For HgTe (zinc blende), the strain along [111] under uniaxial stress is sought at which the mean nearest-neighbour distance comes to 2.8506 Å, with a tolerance of 0.0008 Å. Each run is an HSE06 calculation in VASP 6.6.1. Calculations are available only at -1, 0, +1 and +2 %.

Beginning at 0 %, the calculation returns 2.8443 Å. It is known that stretching a crystal usually moves its atoms apart. Given a result that is too low, the search continued with +1 %, which gave 2.8475 Å.

From a linear estimate through the last two points, the target lies at about +2.0 %. The next run therefore uses +2 % and gives 2.8506 Å. The result is close enough to 2.8506 Å to lie within the tolerance, so the search stops here.